Which biaxial strain in the (001) plane gives the wanted strain normal to the plane for Y3Au3Sb4 (I-43d)

I want the biaxial strain in the (001) plane at which the strain normal to the plane of Y3Au3Sb4 (I-43d) reaches 2.2 %, within 0.2 %. I calculate it with PET-MAD-S 1.6 in UPET. My choice is limited to -2.4, -1.2, +1.2 and +2.4 %.

The first run, at +1.2 %, gives -1.1 %. So far the result is too low. I know that a crystal that is stretched in a plane usually gets thinner across it. That points to -1.2 %, and there I got 1.1 %. A straight line through the last two runs reaches the target at about -2.4 %. The nearest setting available is -2.4 %, which gives 2.3 %. That meets the target of 2.2 %, and I end the search.